Search among sheets that contain oxygen for a target electron affinity

Which of 11 sheets that contain oxygen has an electron affinity of 1.880 eV, within 0.100 eV? I calculated the electron affinity with PBEsol in the unnamed code, one candidate at a time. Earlier calculations give the band gap of all candidates, as listed below.

```
candidate  band gap (eV)
CrBrO              0.480
AlClO              5.891
MgTiO3             3.541
PbSO3              3.731
CrOF               0.916
CrIO               0.179
CrClO              0.639
AlHO2              4.349
GeO                2.689
TiGeO3             1.779
As2O3              4.295
```

For sheets that contain oxygen, earlier results indicate that a larger band gap mostly goes with a smaller value of electron affinity, and I chose the candidates with this in mind.

1. I started with AlHO2, which gives 1.364 eV.
2. Since the result is too low, the next candidate has a smaller band gap. I chose PbSO3 (3.731 eV), which gives 2.031 eV.
3. That is too high, so I turned next to a crystal with a larger band gap: As2O3, whose band gap is 4.295 eV. It gives 1.812 eV.

This crystal meets the target of 1.880 eV, and I ended the search here.